Which of 11 films that contain oxygen has an electron affinity of 2.3 eV, within 0.2 eV? We calculate the electron affinity one candidate at a time with TPSS in VASP. All crystal structures had been relaxed with PBE before these calculations. For each candidate, the band gap is known from earlier calculations:

\begin{tabular}{lrrr}
\hline
candidate & crystal structure & film & band gap (eV) \\
\hline
MgO(10-10) & wurtzite & 11.5 Å & 2.95 \\
Zr2SnO6(010) & – & 8 Å, Sn at the surface & 1.83 \\
Zr2HfO6(010) & – & 8 Å, Hf at the surface & 2.16 \\
MgSiO3(0001) & R-3 & 4.6 Å & 3.41 \\
SiO2(110) & C222\_1 & 13.2 Å & 1.79 \\
ZrO2(010) & – & 8 Å, Zr at the surface & 2.19 \\
Hf2Sn3O10(110) & – & 7 Å, Hf at the surface & 1.88 \\
LiBiO3(11-20) & R-3c & 5.5 Å & 0.54 \\
Zr2TiO6(010) & – & 8 Å, Ti at the surface & 2.47 \\
TiSiO4(100) & Cmmm & 12.6 Å & 1.42 \\
LiTaO3(11-20) & R3c & 10.4 Å & 3.55 \\
\hline
\end{tabular}

Among films that contain oxygen, band gap and electron affinity mostly move in opposite directions: a larger band gap tends to mean a smaller electron affinity. This guides our choice.

First candidate: Hf2Sn3O10(110), with 4.2 eV. Too high. Next is Zr2TiO6(010), whose band gap is larger, at 2.47 eV. The result is 2.6 eV. Above target. MgO(10-10) has a larger band gap, 2.95 eV, and gives 2.4 eV. That is the crystal we were after. The search ends.